Finding the biaxial strain in the (001) plane that gives CdHgSeS (Ima2) its target mean nearest-neighbour distance

We want the biaxial strain in the (001) plane at which the mean nearest-neighbour distance of CdHgSeS (Ima2) comes to 2.588 Å, give or take 0.001 Å. Calculations with PBEsol in CP2K should tell us. The choice is restricted to the settings we can actually run, which are 0, +1, +2 and +3 %.

Our first run is at +3 %. It comes out at 2.593 Å. So far the result is too high. We know that stretching a crystal usually moves its atoms apart, so that points to +1 % as the next setting. It gives 2.583 Å. From the last two runs, a linear estimate lands at about +2.0 %. The closest setting we can use is +2 %. Result: 2.588 Å. Close enough to the target of 2.588 Å, so we are done after three runs.